## Screening crystals that contain lithium by electronic permittivity

I wanted to find, among 13 crystals that contain lithium, one with an electronic permittivity of 2.904 give or take 0.100. Each candidate was calculated in turn with LDA in Quantum ESPRESSO 7.5. Before these calculations, the geometries had already been relaxed with PBEsol.

From earlier calculations I already had the minimum direct gap of each candidate:

\begin{tabular}{lrr}
\hline
candidate & structure & minimum direct gap (eV) \\
\hline
LiCl & rock salt & 6.216 \\
LiNbO3 & R3c & 3.492 \\
LiO & P6\_3/mmc & 2.133 \\
LiBO2 & I-42d & 7.172 \\
LiBr & wurtzite & 4.632 \\
LiF & rock salt & 9.034 \\
Li4NCl & R-3m & 1.926 \\
LiAlO2 & P4\_12\_12 & 4.630 \\
LiH & rock salt & 2.587 \\
LiAlO2 & R-3m & 6.537 \\
Li3N & P6/mmm & 1.414 \\
Cs2LiLaCl6 & Fm-3m & 4.820 \\
Li3ClO & Pm-3m & 4.650 \\
\hline
\end{tabular}

For crystals that contain lithium, earlier results show that those with a larger minimum direct gap mostly have a lower electronic permittivity, so I used that to guide the choice.

The first candidate is LiNbO3, and its electronic permittivity comes out as 5.466. This is too high, so a crystal with a larger minimum direct gap is next: LiF, with 9.034 eV. It gives 2.092. Fitting a straight line to the last two results, the target should be at a minimum direct gap of roughly 7.700 eV. The closest remaining candidate is LiBO2 (7.172 eV), which gives 2.962. This is the one, and the search ends here.